We search 12 crystals of three elements for one with a longitudinal speed of sound of 5.110 km/s, within 0.070 km/s, and calculate each candidate in turn with MACE-MPA-0 in MACE. The table below lists the mean nearest-neighbour distance of each candidate from earlier calculations.

```
candidate  structure  mean nearest-neighbour distance (Å)
Sc2AlSi2        Immm                               2.5748
CoIr3Si4          Pm                               2.3712
ScZrGa2         Pmmm                               2.9486
Sr3Cu2O5        Immm                               2.1567
Al4CuAg         I422                               2.6357
Ca2RuH6        Fm-3m                               1.9055
Ru8SiGe7          R3                               2.4631
Si5Ge4Sn3       P31m                               2.4782
Nb2Cd2O7       Fd-3m                               2.0779
InCu6Sn        P-6m2                               2.6370
MnNi6Pt         Pmm2                               2.5277
AlGa4As5          Cm                               2.4794
```

We choose candidates using a trend from earlier results for crystals of three elements: where the mean nearest-neighbour distance is larger, the longitudinal speed of sound is mostly lower.

The first candidate is Sr3Cu2O5, and its longitudinal speed of sound comes out as 5.741 km/s. This is too high, so we move to a crystal with a larger mean nearest-neighbour distance: Ru8SiGe7, with 2.4631 Å. It gives 5.492 km/s. From the last two points, a straight line gave about 2.9332 Å for the mean nearest-neighbour distance at the target. ScZrGa2, with 2.9486 Å, was nearest among those left and gave 5.085 km/s. This crystal matches the target of 5.110 km/s, and the search ends.